We determine the isotropic strain at which the energy above the undeformed crystal of Si (diamond) reaches 11 meV/atom within 2 meV/atom, using r2SCAN calculations in the unnamed code. Calculations are available only at the following settings: +0.5, +1, +1.5, +2, +2.5 and +3 %.

An initial run at +3 % gives 45 meV/atom.

The result so far is too high. Given that the energy rises as the crystal is deformed further, +2.5 % is chosen next and yields 32 meV/atom.

The last step moved toward the target but not far enough. The next run, at +2 %, gives 21 meV/atom.

The target is not yet reached, though the direction is correct. At +1 % the result is 5 meV/atom.

The target lies between the results at +1 % and +2 %. So the next run is at +1.5 %, between them. It gives 12 meV/atom.

With this result inside the tolerance, the search concludes after five runs.